Finding a suitable maximum zone-centre phonon frequency without LO shift among crystals of space group Pm

The task is to find which of 10 crystals of space group Pm has a maximum zone-centre phonon frequency without LO shift of 965.4 cm⁻¹, within 20.0 cm⁻¹. We shall calculate the maximum zone-centre phonon frequency without LO shift with PET-OMAD-S in UPET, taking one candidate after another. For every candidate we already know the mean atomic mass, as shown in the following table.

\begin{tabular}{lr}
\hline
candidate & mean atomic mass (u) \\
\hline
Pt4Si3Ge & 117.15 \\
Al2In4SbP5 & 65.82 \\
Al3SbAs3P & 57.31 \\
TaVSe5 & 89.54 \\
TaNbSb2O10 & 48.38 \\
HfTi2TaSi4 & 70.94 \\
AlB5Sb3N3 & 40.69 \\
ZrTiTa2Si4 & 76.67 \\
Nb2SbPO10 & 35.61 \\
NaLaAl2As2 & 60.95 \\
\hline
\end{tabular}

We can use earlier results for crystals of space group Pm here: those with a higher mean atomic mass mostly have a lower maximum zone-centre phonon frequency without LO shift, so this guides the choice.

We begin with HfTi2TaSi4, which gives a maximum zone-centre phonon frequency without LO shift of 447.2 cm⁻¹. That falls short of the target, so we choose a candidate with a lower mean atomic mass, namely Nb2SbPO10 at 35.61 u. The calculation gives 1012.2 cm⁻¹. Fitting a straight line to the last two results, we expect the target near a mean atomic mass of 38.54 u. We try AlB5Sb3N3, the nearest remaining candidate at 40.69 u, and get 1276.8 cm⁻¹. For AlB5Sb3N3, the result moved away from the target, not towards it. The mean atomic mass clearly does not tell the whole story, so the search goes on. Since the value is too high, we look for a higher mean atomic mass. NaLaAl2As2 has 60.95 u, and its result is 296.8 cm⁻¹. A straight line through the last two results puts the target at a mean atomic mass of about 47.13 u. Of the crystals left, TaNbSb2O10 comes nearest, with 48.38 u, and it gives 957.8 cm⁻¹. The result is near enough to 965.4 cm⁻¹, and this crystal is the one we wanted.